Among 9 single layers, find one with an in-plane Young's modulus of 26 N/m (tolerance 5 N/m). Calculations: revPBE+D3(BJ) in CP2K 2026.2, one candidate per run.

Here are the candidates with their mean nearest-neighbour distance, taken from earlier calculations:

\begin{tabular}{lr}
\hline
candidate & mean nearest-neighbour distance (Å) \\
\hline
InSe & 2.6800 \\
BP & 1.8435 \\
Bi2Se3 & 2.8975 \\
BSb & 2.1479 \\
Bi2Te3 & 3.0891 \\
BN & 1.4473 \\
InTe & 2.8350 \\
BAs & 1.9478 \\
Bi2S3 & 2.7815 \\
\hline
\end{tabular}

Among single layers, those with a larger mean nearest-neighbour distance have mostly had a lower in-plane Young's modulus in earlier results. That guides which candidate to try. First candidate BAs, result 119 N/m. Since the value is too high, the next candidate is InSe, whose mean nearest-neighbour distance is larger (2.6800 Å). Result: 23 N/m. So this one matches 26 N/m, and the search ends here.